Goal: find a crystal among 10 crystals that contain oxygen with a minimum direct gap of 3.59 eV ± 0.10 eV. Each candidate gets its own PW91 run in SIESTA.

Earlier calculations give the formation energy of every candidate, listed below.

```
candidate	formation energy (eV/atom)
Ba2TiSiO6 (Fm-3m)	-3.01
LaMg2TaO6 (R-3)	-3.09
Sr3LiSbO6 (R-3c)	-2.56
SnO2 (P3_221)	-1.28
HfSnO4 (P-4m2)	-2.48
ZrHfO4 (Cmmm)	-3.55
LaYO3 (R-3c)	-3.53
SrTi2PbO6 (P4/mmm)	-2.89
Au2PbO4 (I4_1/a)	-0.55
BaSrHf2O6 (Fm-3m)	-3.59
```

Among crystals that contain oxygen, a higher formation energy has mostly gone with a smaller minimum direct gap in earlier results, so the search uses that as a guide.

1. Starting with Ba2TiSiO6, the calculated minimum direct gap is 2.22 eV.
2. The result is below the target, so the next candidate should have a lower formation energy. ZrHfO4 has -3.55 eV/atom and comes out at 3.48 eV.
3. That's too low, so next is a crystal with a lower formation energy: BaSrHf2O6, at -3.59 eV/atom. It gives 3.58 eV.

That is the one. Finished after three runs.